**Adjusting the pressure to bring ZnCd2SeS2 (P3m1) to a target change in volume per atom**

At what pressure does the change in volume per atom of ZnCd2SeS2 (P3m1) reach -6.748 %, within 0.300 %? To be settled by PET-MAD-S 1.6 calculations in UPET. The available settings are 1.5, 3, 4.5 and 6 GPa. No runs are possible between or beyond them.

The first calculation, at 1.5 GPa, comes out at -2.444 %.

An end setting was used first and its value is too high. Only one side is left to search, and 4.5 GPa comes next, with -6.550 %.

That meets the target of -6.748 % within tolerance. No further runs needed.